Biaxial strain in the (001) plane as a control parameter for the density of LiPtSi (half-Heusler)

The question addressed here is the biaxial strain in the (001) plane needed for the density of LiPtSi (half-Heusler) to reach 8.16 g/cm³ within 0.01 g/cm³. It is answered by AM05 calculations run in SIESTA. Calculations are available only at 0, +1, +2 and +3 %.

Beginning at 0 %, the calculation returns 8.26 g/cm³. It is known that stretching a crystal usually lowers its density. Given a result that is too high, the search continued with +1 %, which gave 8.22 g/cm³.

The result approached the target but did not reach it. A further step to +2 % gives 8.16 g/cm³. The result is close enough to 8.16 g/cm³ to lie within the tolerance, so the search stops here.